## Finding the biaxial strain in the (0001) plane that gives Al2GaAsP2 (P3m1) a chosen minimum direct gap

The target is a minimum direct gap of 0.978 eV for Al2GaAsP2 (P3m1), with a tolerance of 0.030 eV. Runs with PBEsol in ABINIT 10.8.3 are made at different values of the biaxial strain in the (0001) plane until it is met. The accessible settings are limited to 0, +1, +2 and +3 %.

A first run at 0 % gives 1.510 eV. The first run used an extreme setting, and its value was too high. Only settings on one side therefore remain. The next run uses +1 %. It gives 1.402 eV. The last change brought the value closer without reaching the target. A further step to +2 % gives 1.179 eV. A linear estimate based on the two most recent runs gives about +2.9 %. The nearest setting available is +3 %, and the result there is 0.969 eV. With this value the target is reached within the tolerance. The search is complete.